### On the pressure required for a chosen density in Ti3SnPb2O9 (P4/mmm)

Using MACE at the MACE-MPA-0 level, we search for the pressure at which Ti3SnPb2O9 (P4/mmm) attains a density of 7.480 g/cm³, to within 0.010 g/cm³. The settings considered here are limited to 0, 2, 4 and 6 GPa.

A first run is performed at 4 GPa and gives 7.436 g/cm³.

The present value is too low. Because pressure raises the density, the appropriate next setting is 6 GPa, and this yields 7.509 g/cm³.

Although the results for the adjacent settings 4 GPa and 6 GPa enclose the target of 7.480 g/cm³, neither is sufficiently close. The search therefore ends without a match, the best result being 7.509 g/cm³ for 6 GPa. Interpolating linearly gives an estimate of roughly 5.2 GPa.